## The share of Si replaced by Ge at which Si2N2O (Cmc2_1) reaches a target volume per atom

The aim of this experiment is to find the share of Si replaced by Ge at which Si2N2O (Cmc2_1) has a volume per atom of 14.148 Å³, with a tolerance of 0.100 Å³. The runs use MACE-MPA-0 in MACE. Within this protocol, a run can be made at each of 0, 25, 50, 75 and 100 %, and at no setting outside this list.

We begin at 75 %, which yields 13.707 Å³. The value is too low so far. To learn how it responds, the next run is at 25 %, giving 12.673 Å³.

A linear estimate from the last two points puts the target near 96 %, so the run is made at 100 %, the closest setting available, and gives 14.156 Å³. The result lies close enough to the target of 14.148 Å³, and the search stops after three runs.